## The band gap of crystals that contain aluminium and the search for a target value

Which of 9 crystals that contain aluminium has a band gap of 2.09 eV, within 0.08 eV? This is found by calculations with PBEsol in the unnamed plane-wave code, one candidate at a time.

The formation energy of each candidate is known from earlier calculations. The values are listed below.

| candidate | structure | formation energy (eV/atom) |
|---|---|---|
| La2AlSi | Amm2 | -0.58 |
| Sc4AlBN6 | P3m1 | -1.32 |
| Al3GaInAs5 | R3m | -0.35 |
| Sr3Al2O6 | I4/mmm | -2.99 |
| Mg3Al2SnO8 | Cm | -2.63 |
| AlGa2Cd3Sb3Te3 | Cm | -0.22 |
| AlGaIr2 | P4/mmm | -0.65 |
| TiAlCuRh | F-43m | -0.63 |
| Zr5HfAl2N2 | Amm2 | -1.06 |

Earlier results for crystals that contain aluminium show that those with a higher formation energy mostly have a smaller band gap. This is used to guide the choice.

The first choice is La2AlSi, with a result of 0.00 eV. This is too low. So a crystal with a lower formation energy is taken next: Mg3Al2SnO8, with -2.63 eV/atom. It gives 2.87 eV. This is too high. So a crystal with a higher formation energy is taken next: Sc4AlBN6, with -1.32 eV/atom. It gives 2.03 eV. The target of 2.09 eV is met by this crystal. The search stops here.